The question is which of 12 crystals that contain scandium has a maximum zone-centre phonon frequency without LO shift of 176.5 cm⁻¹, to within 20.0 cm⁻¹. To answer it, we calculate the maximum zone-centre phonon frequency without LO shift candidate by candidate, using PET-MAD-S 1.6 in UPET 0.3.1.

We already have the mean atomic mass for all candidates, as listed here:

| candidate | mean atomic mass (u) |
|---|---|
| Y3ScAl2N6 (Pmmm) | 37.5 |
| Cs2ScCuI6 (Fm-3m) | 113.6 |
| Sc2AlInN4 (I-4m2) | 36.0 |
| Sc3Al2InN6 (P4mm) | 32.3 |
| ScAl2InN4 (P2/m) | 33.7 |
| ScAlGa2N4 (Pm) | 33.4 |
| YScAl2N4 (R3m) | 30.5 |
| Sc4C3 (R-3m) | 30.8 |
| YSc3BN5 (R3m) | 30.5 |
| Sc3AlGa2N6 (P3m1) | 32.1 |
| ScInAu2F6 (Fm-3m) | 66.8 |
| Sc2Ga (P6_3/mmc) | 53.2 |

Earlier results tell us something useful about crystals that contain scandium: when the mean atomic mass is higher, the maximum zone-centre phonon frequency without LO shift is mostly lower. This guides which candidate we pick.

The first candidate is YSc3BN5, which gives 664.0 cm⁻¹.

Too high. So we look for a higher mean atomic mass and choose Cs2ScCuI6, at 113.6 u. Its result is 186.2 cm⁻¹.

That is the crystal we wanted. The search ends here.